This search looks for the pressure at which the lattice parameter c of LaRu3Pb2 (P6/mmm) equals 4.380 Å, with a tolerance of 0.003 Å. The calculations are done with SevenNet-l3i5 in SevenNet. Calculations are available only at 0, 1.5, 3 and 6 GPa.

The search begins at 6 GPa, which gives 4.326 Å. The current result is too low, and pressure usually shortens the lattice parameters. This points to 1.5 GPa as the next setting. The run there gives 4.365 Å. A straight line through the last two runs reaches the target at about -0.2 GPa. The nearest available setting is 0 GPa, which gives 4.378 Å. This is within the tolerance, and the search ends.

All runs are collected in the following table, in chronological order.

```json
[
  {"pressure (GPa)": 6, "c (Å)": 4.326},
  {"pressure (GPa)": 1.5, "c (Å)": 4.365},
  {"pressure (GPa)": 0, "c (Å)": 4.378}
]
```